At which biaxial strain in the (001) plane does the mean nearest-neighbour distance of GaAs (zinc blende) come to 2.4930 Å, within 0.0020 Å? Calculations with PBEsol in Quantum ESPRESSO are used to answer this. Runs can be performed at 0, +1.5, +3 and +4.5 %, and at no other setting.

Run 1 is made at 0 % and gives 2.4526 Å. It is known that stretching a crystal usually moves its atoms apart. As the value was too low, the search moved to +1.5 %, and the result was 2.4658 Å. Linear estimation from the last two runs places the target near +4.6 %. The closest available setting, +4.5 %, gives 2.4934 Å. The result agrees with the target of 2.4930 Å within the tolerance, so no further runs were made.

The runs described above are given in the table below in chronological order.

```
strain (%),mean nearest-neighbour distance (Å)
0,2.4526
1.5,2.4658
4.5,2.4934
```